Among 12 crystals of two elements, one with a maximum zone-centre phonon frequency without LO shift of 219 cm⁻¹ (tolerance 20 cm⁻¹) is sought. Candidates are calculated one by one using HISS in the unnamed code. Earlier calculations give the following values of mean nearest-neighbour distance for the candidates.

```
candidate	mean nearest-neighbour distance (Å)
TiGe (NiAs type)	2.604
TiS2 (P4_2/mnm)	2.348
SnS (Pnma)	2.614
MgO2 (Pa-3)	1.650
Zr3In (I4/mmm)	3.081
Ta2S5 (Cmmm)	2.369
Ti2In (P6_3/mmc)	2.754
CoN (zinc blende)	1.809
V2W (I4/mmm)	2.603
PbS (rock salt)	2.975
FeNi3 (Cu3Au type)	2.513
NbAu3 (P4/mmm)	2.887
```

Earlier results for crystals of two elements show that those with a larger mean nearest-neighbour distance mostly have a lower maximum zone-centre phonon frequency without LO shift. This guides the choice of candidates. First candidate: SnS. Calculated maximum zone-centre phonon frequency without LO shift: 311 cm⁻¹. This is too high, so a crystal with a larger mean nearest-neighbour distance is next: Ti2In, with 2.754 Å. It gives 289 cm⁻¹. The result is too high. NbAu3, with a larger mean nearest-neighbour distance (2.887 Å), follows and gives 202 cm⁻¹. This crystal meets the target, and no further candidates need to be checked.